The target for FeH2O2 (single layer) is a maximum zone-centre phonon frequency without LO shift of 3848 cm⁻¹, within 1 cm⁻¹. The setting to find is the biaxial strain in its plane, and r2SCAN calculations in VASP are used for it. Only a fixed set of settings can be run here: -1, -0.5, 0, +0.5 and +1 %.

The search begins at -0.5 %, with a result of 3841 cm⁻¹. That is too low. One run alone does not tell which way to go, so the next is at -1 %. It gives 3835 cm⁻¹. The linear estimate from the last two runs is about +0.08 %. The closest available setting is 0 %, and it gives 3848 cm⁻¹. Close enough to the target of 3848 cm⁻¹. The search ends after three runs.

Here are the runs from this text, listed in order.

| strain (%) | max. phonon at Γ, no LO shift (cm⁻¹) |
|---|---|
| -0.5 | 3841 |
| -1 | 3835 |
| 0 | 3848 |